**Locating the biaxial strain in the (0001) plane that gives CuAu5Sn6 (P-3m1) a chosen in-plane stress**

For CuAu5Sn6 (P-3m1), the question is which biaxial strain in the (0001) plane gives an in-plane stress of 0.62 GPa, to within 0.10 GPa. It is answered with SevenNet-l3i5 calculations in SevenNet. The choice of setting is confined to -1.6, -0.8, +0.8 and +1.6 %.

A first run at −0.8 % yields −0.56 GPa. So far the value is too low. It is known that more stretching needs more tensile stress. Accordingly, +0.8 % is tried next and gives 0.58 GPa. The result is close enough to the target, and no further runs are needed.